## Finding the shear strain between [110] and [001] at which C (diamond) reaches a target minimum direct gap

The minimum direct gap of C (diamond) depends on the shear strain between [110] and [001]. Using PBEsol in Quantum ESPRESSO 7.5, we search for the setting that brings it to 4.96 eV, within 0.05 eV. The setup permits calculations at 0, +1.8, +3.6 and +5.4 %, and no other values can be chosen.

At 0 %, the calculation yields 5.57 eV. An initial value above the target, obtained at the limit of the range, left settings on only one side to try. Next was +1.8 %: 5.28 eV. From the last two runs, a linear estimate gives about +3.8 %. The next run is made at +3.6 %, the setting closest to it, with the result 4.97 eV. Since this is within the tolerance, the search is complete.